To find a crystal among 9 crystals that contain tin whose maximum zone-centre phonon frequency without LO shift is 812 cm⁻¹, within 30 cm⁻¹, we run PBEsol calculations in VASP for one candidate at a time. Earlier calculations provide the mean nearest-neighbour distance of each candidate, and we list these values here.

| candidate | mean nearest-neighbour distance (Å) |
|---|---|
| Na2WSnO6 (R-3) | 2.0181 |
| Si2GeSnO8 (Pmmm) | 1.8260 |
| Sn4Se3S (P4/mmm) | 2.9204 |
| ZrSi2SnO8 (I-4m2) | 1.7163 |
| MgSnN2 (Pna2_1) | 2.0718 |
| SrGeSn (P-6m2) | 2.9845 |
| Na2InSn (F-43m) | 3.2187 |
| SrAlSnH (P3m1) | 2.1890 |
| BeSnPbSe3 (P3m1) | 2.6005 |

Since earlier results for crystals that contain tin show that a larger mean nearest-neighbour distance mostly goes with a lower maximum zone-centre phonon frequency without LO shift, this trend serves as a guide in the search.

The first candidate is SrAlSnH, and its maximum zone-centre phonon frequency without LO shift comes out as 1264 cm⁻¹.

Since the result is too high, we move to SrGeSn, whose mean nearest-neighbour distance of 2.9845 Å is larger. Its result is 181 cm⁻¹.

Following a straight line through the previous two results leads to a mean nearest-neighbour distance of about 2.5210 Å, so the next candidate is BeSnPbSe3, at 2.6005 Å. It gives 452 cm⁻¹.

Here the search comes to an end without success. According to the guiding rule and the values computed so far, the wanted crystal should have a mean nearest-neighbour distance from 2.1890 Å to 2.6005 Å, but no untried candidate lies in that range. The nearest result was that of BeSnPbSe3, 452 cm⁻¹.